The aim is to find, among 9 crystals of two elements, one with a volume per atom of 14.5 Å³ (tolerance 0.6 Å³). Candidates are calculated one by one using rev-vdW-DF2 in CP2K.

For reference, the mean atomic mass of every candidate is given below.

| candidate | mean atomic mass (u) |
|---|---|
| GeSn (zinc blende) | 96 |
| LuMg (CsCl type) | 100 |
| TiCu (P4/nmm) | 56 |
| GePb (wurtzite) | 140 |
| Li2Zn (R3m) | 26 |
| Zr3C2 (P-3m1) | 60 |
| Cu3As (ReO3 type) | 66 |
| HfCl4 (P2/c) | 64 |
| SiO2 (I4/mcm) | 20 |

For crystals of two elements, earlier results link a higher mean atomic mass to a larger volume per atom in most cases, so candidates were chosen with this in mind.

Starting with Zr3C2, the calculated volume per atom is 15.5 Å³. To bring the value down, a candidate with a lower mean atomic mass is needed. TiCu, whose mean atomic mass is 56 u, gives 14.3 Å³. This crystal meets the target within the tolerance, and the search finished after two runs.